Using PET-MAD-S 1.6 in UPET 0.3.1, candidates from 12 crystals of three elements are calculated one after another to find a maximum zone-centre phonon frequency without LO shift of 330.76 cm⁻¹, within 40.00 cm⁻¹. Listed below is the mean nearest-neighbour distance of every candidate, as obtained in earlier calculations.

| candidate | mean nearest-neighbour distance (Å) |
|---|---|
| ZrSiGe2 (R3m) | 2.466 |
| RuWN2 (P3m1) | 2.049 |
| Mg3BN3 (P4/mmm) | 1.753 |
| GaInBi2 (P3m1) | 2.798 |
| ZrSiO4 (F-43m) | 1.672 |
| Ta3VO10 (Pm) | 1.868 |
| InAuSn2 (P4/mmm) | 3.203 |
| CuAu2Sn3 (P-3m1) | 2.717 |
| Mg5Te4S (R3m) | 2.687 |
| Sc2CuSn (F-43m) | 2.931 |
| Pt5PbSb (P4/mmm) | 2.804 |
| GaIn3Sb4 (Pmm2) | 2.746 |

Among crystals of three elements, a larger mean nearest-neighbour distance has mostly gone with a lower maximum zone-centre phonon frequency without LO shift in earlier results. The choice of candidates follows this trend.

First in line is CuAu2Sn3, whose maximum zone-centre phonon frequency without LO shift is 205.66 cm⁻¹. Since the result is below the target, the next candidate has a smaller mean nearest-neighbour distance. The choice is Mg5Te4S (2.687 Å), which gives 369.15 cm⁻¹. The target of 330.76 cm⁻¹ is met by Mg5Te4S, at 369.15 cm⁻¹, after two runs.